Identifying a crystal of specified minimum optical phonon frequency among crystals of space group R3 that contain oxygen

The question addressed is which of 13 crystals of space group R3 that contain oxygen reaches a minimum optical phonon frequency of 126 cm⁻¹, within 3 cm⁻¹. The minimum optical phonon frequency is obtained candidate by candidate from MACE-MPA-0 calculations in MACE 0.3.16.

As a basis for the selection, the table lists the previously known mean atomic mass of each candidate.

```
candidate  mean atomic mass (u)
RbLiBi2O6                  60.6
LuGaO3                     58.5
Li2BiPO6                   35.0
Hf2ZnCdO6                  63.1
LaY2ScO6                   45.8
Y2ScAlO6                   34.6
KLiBi2O6                   56.0
LaRuBi2O6                  75.4
YScBi2O6                   64.8
CsLiBi2O6                  65.4
ZnCuGe2O6                  37.0
LuSc2AlO6                  38.8
ScFe2BiO6                  46.2
```

Among crystals of space group R3 that contain oxygen, a higher mean atomic mass has in earlier results mostly gone with a lower minimum optical phonon frequency, and the selection is guided accordingly.

1. For KLiBi2O6, the first candidate, the minimum optical phonon frequency comes out as 87 cm⁻¹.
2. This is too low, so a crystal with a lower mean atomic mass is taken next. The choice is LuSc2AlO6, with a mean atomic mass of 38.8 u, and it gives 156 cm⁻¹.
3. A linear estimate from the last two results places the target near a mean atomic mass of 46.3 u. The nearest remaining candidate is ScFe2BiO6, with 46.2 u, which yields 111 cm⁻¹.
4. A linear estimate from the two latest results gives a mean atomic mass of approximately 43.7 u. Of the candidates not yet calculated, LaY2ScO6 lies nearest at 45.8 u, and it yields 124 cm⁻¹.

This crystal therefore meets the target of 126 cm⁻¹, and the search concludes after four runs.